### Finding a target ionisation energy among films that contain selenium

We search among 11 films that contain selenium for one with an ionisation energy of 5.4 eV within 0.1 eV, computing one candidate after the other with r2SCAN+rVV10 in VASP. The calculations start from structures already relaxed with r2SCAN.

Earlier calculations supply the band gap for all candidates. We list them in the table below.

| candidate | crystal structure | film | band gap (eV) |
|---|---|---|---|
| GeSnTeSe(11-20) | R3m | 8.4 Å | 0.931 |
| CdPbSeS(11-20) | P3m1 | 8.1 Å | 1.729 |
| PdTeSe(11-20) | P3m1 | 3.9 Å | 0.682 |
| Ca3SeS2(11-20) | P-6m2 | 4.0 Å | 3.204 |
| SnPb2Se3(100) | I4/mmm | 8.6 Å | 1.059 |
| HgSe(10-10) | P3_121 | 9.8 Å | 1.490 |
| Sn4PbSe5(100) | I4/mmm | 8.5 Å | 0.963 |
| MgSe(11-20) | – | 8 Å, Se at the surface | 3.474 |
| Bi2SeO2(101) | I4/mmm | 11.1 Å | 1.766 |
| GeSnSeS(11-20) | R3m | 4.0 Å | 1.324 |
| GeSb2Te2Se2(10-11) | R-3m | 10.6 Å | 0.204 |

Among films that contain selenium, a larger band gap mostly goes with a higher ionisation energy, according to earlier results. This guides our choice of candidates.

1. We start with Sn4PbSe5(100), which gives 4.6 eV.
2. Since the value is too low, we choose Bi2SeO2(101), with a larger band gap of 1.766 eV, and obtain 4.8 eV.
3. The value lies below the target, so the next candidate has a larger band gap: Ca3SeS2(11-20) at 3.204 eV, giving 5.5 eV.

With 5.5 eV, Ca3SeS2(11-20) answers the question after three runs.